Here is a search problem. For KTaO3 (cubic perovskite), at which pressure does the change in volume per atom come to -7.7 % within 0.3 %? The runs use PBEsol in VASP. Keep in mind that results can be obtained for 5, 10, 15 and 20 GPa only, so those are the settings we can check.

The first run, at 10 GPa, gives -4.3 %. That is too high. From one run we cannot tell which way to go, so we try 15 GPa next. It gives -6.2 %. A straight line through the last two runs reaches the target at about 18.9 GPa. The nearest available setting is 20 GPa, and it gives -7.8 %. That is within the tolerance of the target, so no further runs are needed.